Calculations with PBEsol in VASP were used to locate the biaxial strain in the (100) plane at which the mean nearest-neighbour distance of Mn3Ga2Co3N2 (Pmmm) came to 1.984 Å, within 0.002 Å. Only the settings -3, -2, -1 and 0 % were available for the calculations.

The first run, at 0 %, gave 1.997 Å.

It is known that stretching a crystal usually moves its atoms apart. As the current value was too high, −2 % was tried next and yielded 1.973 Å.

A linear estimate from the last two runs placed the target near −1.1 %. The run at −1 %, the closest available setting, yielded 1.985 Å.

The target of 1.984 Å was thus met within the tolerance, and no further runs were made.